Sought: the share of In replaced by Al at which In4Sb3As (P-43m) has a maximum zone-centre vibration frequency of 315.26 cm⁻¹, within 2.00 cm⁻¹. Calculated with PBEsol in the unnamed code. No settings other than 25, 50, 75 and 100 % are available for runs.

The first run, at 100 %, gives 348.82 cm⁻¹.

Run one, at the limit of the range, gave too high a value, which leaves the settings on one side. Of these, 50 % is next and yields 315.77 cm⁻¹. This is within the tolerance. The search is complete after two runs.